We look for a crystal among 13 crystals that contain sulfur whose formation energy is -1.142 eV/atom, to within 0.040 eV/atom. Each candidate is calculated in turn, using PBEsol+D3 in SIESTA.

For every candidate, the mean atomic mass is known in advance. It is listed below.

| candidate | mean atomic mass (u) |
|---|---|
| Ga4Se3S (P3m1) | 68.5 |
| LiInS2 (R-3m) | 46.5 |
| Zn2SeS (Cm) | 60.4 |
| Ga2SeS (R3m) | 62.6 |
| Sb4Se3S3 (Cm) | 82.0 |
| Cd2SeS (Cm) | 84.0 |
| Sr2Sb2S3O2 (C2/m) | 60.8 |
| In8SeS7 (Cm) | 76.4 |
| Na3SI (Pm-3m) | 45.6 |
| CdAu2SnS4 (I-42m) | 94.2 |
| MgZn4SeS4 (R3m) | 49.3 |
| Li6HS2I (C2) | 23.4 |
| Cd5HgSeS5 (P31m) | 83.5 |

Among crystals that contain sulfur, a higher mean atomic mass mostly goes with a higher formation energy. The search uses this rule to choose the next candidate.

First, Ga2SeS is calculated. The result is -0.672 eV/atom.

The result exceeds the target. So we choose Na3SI, whose mean atomic mass is lower at 45.6 u. Its result is -1.360 eV/atom.

From a linear estimate through the last two points, the target lies at a mean atomic mass of about 51.0 u. MgZn4SeS4, at 49.3 u, comes closest and returns -0.914 eV/atom.

Too high, so we move to a lower mean atomic mass. The candidate is LiInS2, at 46.5 u. The calculation yields -1.130 eV/atom.

This is the crystal that was looked for. No further candidates need to be checked.